SiGe2Sn (P-4m2) and strain along [100] under uniaxial stress: a step-by-step search for a wanted volume per atom

Our question is at what strain along [100] under uniaxial stress the volume per atom of SiGe2Sn (P-4m2) reaches 23.94 Å³, allowing a tolerance of 0.02 Å³. To answer it, we run calculations with LDA in VASP. Only -3, -2, -1 and 0 % are available as settings for the runs, and any answer must be chosen from among them.

To get started, we calculate at 0 % and obtain 24.06 Å³.

With a value that is too high, we can use what physics tells us to pick the next setting. In this case stretching a crystal usually gives it more volume, which points toward -1 %, and that setting gives 23.93 Å³. The result lies within the tolerance, which means the search is finished. Reaching 23.94 Å³ took two runs.